The question here is which of 14 crystals that contain hafnium has a formation energy of −2.9174 eV/atom, within 0.1000 eV/atom. We calculate the formation energy one candidate at a time, with PBEsol in Quantum ESPRESSO 7.5.

To guide the choice, here is the known mean atomic mass of each candidate.

| candidate | structure | mean atomic mass (u) |
|---|---|---|
| Zr2HfTiSe8 | Amm2 | 87 |
| Hf2TiNbSi4 | Pmmm | 76 |
| HfCuF6 | P-1 | 45 |
| HfTiW2N4O4 | Cm | 60 |
| ZrHf2MoN4 | P-6m2 | 75 |
| HfTi3Mn4 | Fmmm | 68 |
| MgHfO3 | R32 | 50 |
| HfTi2C2N | P-3m1 | 52 |
| HfPdSn | half-Heusler | 135 |
| Zr4HfNbN6 | Cm | 60 |
| Sr3Hf2NbO9 | P-3m1 | 57 |
| BaMgHfTiO6 | Pmmm | 48 |
| HfTiC2 | P6_3mc | 63 |
| HfSiO4 | P2_1/c | 45 |

For crystals that contain hafnium, earlier calculations suggest that mean atomic mass and formation energy tend to rise together. The choice of the next candidate follows this trend.

We start with HfPdSn, which gives −0.0755 eV/atom. Too high, so we pick a candidate with a lower mean atomic mass. Hf2TiNbSi4 has 76 u and gives −0.5116 eV/atom. The result is above the target. Next is HfCuF6, whose mean atomic mass is lower at 45 u, and it comes out at −2.8790 eV/atom. The result lies within the tolerance, which makes this crystal the answer.